We searched 8 crystals that contain antimony for one with a band gap of 1.173 eV, within 0.200 eV. Each candidate was calculated in turn with DSH in VASP 6.6.1. The crystal structures had been relaxed beforehand with HSE06.

The mean atomic mass of each candidate is known and given in the table.

| candidate | structure | mean atomic mass (u) |
|---|---|---|
| TlSbF8 | Amm2 | 48 |
| Al4GaSb2As3 | I-4m2 | 65 |
| ZnAlSbSe | R3m | 73 |
| InSbF6 | R-3 | 44 |
| Zn3Al3Sb2AsSe3 | Cm | 69 |
| Zn3Al3SbAs2Se3 | Cm | 65 |
| AlSb | zinc blende | 74 |
| InAlSb2 | P3m1 | 96 |

We guided the choice by a trend seen in earlier results for crystals that contain antimony. Those with a higher mean atomic mass mostly show a smaller band gap. Zn3Al3SbAs2Se3 was calculated first. It gives 2.192 eV. The value is too high. The next candidate, AlSb, has a higher mean atomic mass of 74 u and gives 1.863 eV. The linear estimate for the mean atomic mass is 93 u. Among those left, InAlSb2 is closest, at 96 u. Its value is 0.993 eV. The result is within the tolerance, so the search ends with this crystal after three runs.